# Screening crystals that contain germanium for a target band gap

In this protocol the band gap of 15 crystals that contain germanium is calculated one crystal after the other with HSE06 in VASP until one of them reaches 4.3 eV within 0.2 eV. All calculations start from crystal structures that had been relaxed beforehand with r2SCAN.

The following table lists the mean atomic mass of each candidate, which is already known.

```
candidate        structure  mean atomic mass (u)
Ca2Ge         antifluorite                  50.9
TaGe           zinc blende                 126.8
GeSiC2               P-4m2                  31.2
Si5Ge7                  C2                  54.1
Hf2Ge               I4/mcm                 143.2
Si4Ge11Sn               Pm                  64.4
Ag2HgGeTe3Se          Ama2                 118.8
GeTe             rock salt                 100.1
Co3IrSi3Ge              R3                  65.7
Si3Ge11Sn2              Pm                  70.0
MgGeP2               P-4m2                  39.7
ScGaSiGeO7              P1                  29.8
Cu2HgGeTe4            Aem2                 113.8
ZnCu2GeSe4            Aem2                  72.6
SiGe3                  R3m                  61.5
```

Earlier results for crystals that contain germanium show that those with a higher mean atomic mass mostly have a smaller band gap, and this guides the choice of the next candidate.

The calculation for ScGaSiGeO7, the first candidate, yields 5.8 eV. This is too high, so the next candidate should have a higher mean atomic mass. We choose SiGe3, whose mean atomic mass is 61.5 u, and obtain 1.0 eV. From the last two results on a straight line, the target lies at about 39.7 u in mean atomic mass. The run on MgGeP2 (39.7 u) gives 1.1 eV. This is too low, so the next candidate should have a lower mean atomic mass. We choose GeSiC2, whose mean atomic mass is 31.2 u, and obtain 2.3 eV. In total, four runs were carried out, and the search ends without locating the wanted crystal. From the trend in the results and the guiding rule, its mean atomic mass ought to lie between 29.8 u and 31.2 u, but the remaining candidates all fall outside this window. The nearest value found belongs to ScGaSiGeO7 and amounts to 5.8 eV.